Searching crystals that contain antimony for a target maximum atomic spin moment

One at a time, candidates from 11 crystals that contain antimony are calculated with LDA (VWN) in FLEUR until one shows a maximum atomic spin moment of 2.870 μB, within 0.070 μB. Relaxation of the crystal structures had been done with PBEsol before the present calculations. Previous calculations provide the density of states near the Fermi level for all candidates.

| candidate | DOS within 0.2 eV of the Fermi level (states/eV per atom) |
|---|---|
| MnNi2Sb (Heusler) | 0.556 |
| MnPd2Sb (Heusler) | 0.456 |
| CrSb2 (Pnnm) | 0.589 |
| FeNi2Sb (Heusler) | 1.260 |
| CrSb (NiAs type) | 0.639 |
| CaMn2Sb2 (P-3m1) | 1.150 |
| Y2Mn2AlSb (Amm2) | 1.334 |
| Mn3Au2PtSb3 (P3m1) | 0.371 |
| FePd6Sb (P4/mmm) | 0.728 |
| FeCo6Sb (P4/mmm) | 1.517 |
| Mn3Ni2PtSb3 (P3m1) | 0.250 |

For crystals that contain antimony, previous results indicate that the maximum atomic spin moment is mostly smaller where the density of states near the Fermi level is higher. The search uses this to select candidates.

1. The first candidate is CrSb2, whose maximum atomic spin moment comes out as 1.949 μB.
2. The result is too low. The next candidate therefore has a lower density of states near the Fermi level: Mn3Au2PtSb3, at 0.371 states/eV per atom, which gives 3.969 μB.
3. By a linear estimate, a density of states near the Fermi level of about 0.490 states/eV per atom should meet the target. Among the remaining crystals, MnPd2Sb lies nearest with 0.456 states/eV per atom. Its result is 3.887 μB.
4. The value exceeds the target, so the search moves to a higher density of states near the Fermi level, taking MnNi2Sb (0.556 states/eV per atom). Its result is 3.404 μB.

Across four runs, the search narrowed the density of states near the Fermi level of the wanted crystal to the interval from 0.556 states/eV per atom to 0.589 states/eV per atom, as the results and the guiding rule require. The candidate list holds no untried crystal in that interval, and the search ends without a result. The closest value obtained was that of MnNi2Sb, 3.404 μB.